# Finding a crystal with a wanted effective electron mass among crystals of four elements

Sought: a crystal among 13 crystals of four elements with an effective electron mass of 0.13 mₑ, to within 0.02 mₑ. Calculations use PBEsol in SIESTA, one candidate after another.

Earlier calculations supply the band gap for all candidates, which are listed here.

```
candidate    structure  band gap (eV)
Zr2GeSnO8         Amm2           1.48
LaSc4InN6         C2/m           0.82
Mg3Zn2CdSe6       P3m1           1.32
Zn4TeSeS2        P-4m2           1.06
Na3Ag3I2O2       P-4m2           0.49
K2InAgF6         Fm-3m           1.38
Mg2Zn3CdO6          R3           1.29
Mg2SiSnAs4         I-4           1.01
LiAgB2Te4          I-4           1.52
CdAg2SiSe4         I-4           0.78
AlGaIn4P6           Cm           1.05
CaZnCd2O4         P3m1           0.62
Ba2LaNbO6         Pmm2           2.40
```

Earlier results for crystals of four elements link band gap and effective electron mass: where the band gap is larger, the effective electron mass is mostly larger. This rule guides the search.

First up is Zr2GeSnO8, with a result of 0.30 mₑ. Too high, so the search moves to a smaller band gap. Mg2Zn3CdO6, at 1.29 eV, gives 0.20 mₑ. The last two results, joined by a straight line, suggest a band gap of about 1.16 eV. Among the remaining crystals, Zn4TeSeS2 at 1.06 eV is closest. It gives 0.12 mₑ. This crystal is the one that was looked for, so the search ends here.